**Picking one of the crystals that contain magnesium by its elastic constant C13**

Among 10 crystals that contain magnesium, we want one whose elastic constant C13 is 50.6 GPa, within 3.0 GPa. The elastic constant C13 comes from SevenNet-0 calculations in SevenNet, one crystal at a time. Earlier calculations give the volume per atom of each candidate. The table lists them.

```
candidate   structure  volume per atom (Å³)
Mg4Ta2Se9       P-3c1                  23.5
Mg6CdO7        I4/mmm                  10.4
Mg2SnF6         P-62m                  14.0
Mg4CuS5        I4/mmm                  17.2
Mg5HgSe2S4       P3m1                  25.0
MgTiO3            R-3                  10.5
MgTiO3            R32                  10.5
Mg7HgTe2S6       P3m1                  26.2
LiMgAlF6        P-31c                  10.3
Mg6HgO7        I4/mmm                  10.7
```

Earlier results for crystals that contain magnesium show a pattern. Those with a larger volume per atom mostly have a lower elastic constant C13. This guides our choice.

1. For Mg5HgSe2S4, the first candidate, the elastic constant C13 is 34.1 GPa.
2. The result is too low. Next comes a crystal with a smaller volume per atom. We take Mg4Ta2Se9 (23.5 Å³) and get 39.2 GPa.
3. This falls short. We try Mg4CuS5, with a smaller volume per atom of 17.2 Å³. It gives 48.8 GPa.

This value is close enough to 50.6 GPa. We have found our crystal.